The aim was to find the strain along [100] under uniaxial stress at which the volume per atom of FeNi2Pt (Pmma) reached 12.32 Å³, within 0.01 Å³. This was answered with PET-OMat-S calculations in UPET 0.3.1. Only the settings -2.4, -1.2, 0, +1.2 and +2.4 % were available for the runs.

A first run at -2.4 % gave 12.28 Å³. With the value so far too low, the search moved to the side indicated by the physics, because stretching a crystal usually gives it more volume. The run at 0 % gave 12.42 Å³. A linear estimate from the last two runs put the target at about -1.7 %. The run was made at -1.2 %, the nearest available, and gave 12.35 Å³. The search ended without a match. The settings -2.4 % and -1.2 % are neighbours, and their results bracketed 12.32 Å³, yet both fell outside the tolerance. The nearest was -1.2 %, at 12.35 Å³. Linear interpolation between them placed the target at about -1.7 %.